Goal: among 11 crystals with the zinc-blende structure, find one with an elastic constant C12 of 269.4 GPa (tolerance 5.0 GPa). Each candidate is calculated separately in SevenNet at the SevenNet-0 level. Listed here: mean nearest-neighbour distance for every candidate, taken from earlier calculations.

| candidate | mean nearest-neighbour distance (Å) |
|---|---|
| HgS | 2.603 |
| GaN | 1.968 |
| InAs | 2.681 |
| MgTe | 2.819 |
| AlN | 1.905 |
| TaGe | 2.513 |
| InN | 2.190 |
| TiC | 2.056 |
| BN | 1.567 |
| AlP | 2.383 |
| CuSe | 2.384 |

Choice of candidate uses a trend from earlier results: among crystals with the zinc-blende structure, those with a larger mean nearest-neighbour distance mostly have a lower elastic constant C12.

The first calculation, for HgS, gives 42.1 GPa. To bring the value up, AlN is chosen (mean nearest-neighbour distance 1.905 Å, smaller). Result: 168.0 GPa. The result lies below the target. The next candidate therefore has a smaller mean nearest-neighbour distance: BN, at 1.567 Å, which gives 268.0 GPa. It meets the target of 269.4 GPa. This is the crystal sought.